Which of the films with (100) faces has the ionisation energy we need

Goal: find, among 15 films with (100) faces, a crystal whose ionisation energy is 8.8 eV give or take 0.2 eV. Method: PBEsol, code: Quantum ESPRESSO 7.5, one crystal per run. Keep in mind that the geometries were taken from a PBE relaxation done beforehand.

From earlier calculations we already know the band gap of every candidate. Here they are:

```
candidate       crystal structure                     film  band gap (eV)
SrZrO3(100)                  Pnma                   11.8 Å          3.576
BaCdSbF(100)               P4/nmm                    9.3 Å          0.810
Ge3Sn(100)                 Pmn2_1          8.4 Å, H-capped          1.144
Al3GaO6(100)                    –  12 Å, Ga at the surface          3.501
CO2(100)                 P4_12_12                    8.2 Å          5.002
Al5SbAsP3(100)                  –   8 Å, Sb at the surface          1.157
LaNbSi2O8(100)              I-4m2                   10.4 Å          2.380
SiSnSeO3(100)                   –   9 Å, Se at the surface          0.460
In3SbP2(100)                 Imm2                    8.7 Å          1.001
SnO2(100)                  rutile                   14.5 Å          1.132
ZrHfTi2O8(100)              I-4m2                    3.4 Å          3.272
Al5As2P3(100)                   –   8 Å, As at the surface          1.279
TiGeO4(100)                  Cmmm                   16.2 Å          1.154
SiO2(100)                  rutile                    6.4 Å          4.545
SnSiO4(100)                     –    9 Å, O at the surface          1.817
```

A useful guide for films with (100) faces: in earlier results, a larger band gap mostly came with a higher ionisation energy. We choose candidates with this in mind.

Our first calculation is for Al3GaO6(100): 7.2 eV.

To bring the value up we choose a larger band gap: SiO2(100) has 4.545 eV and gives 8.7 eV.

Target reached: SiO2(100) comes out at 8.7 eV, close enough to 8.8 eV.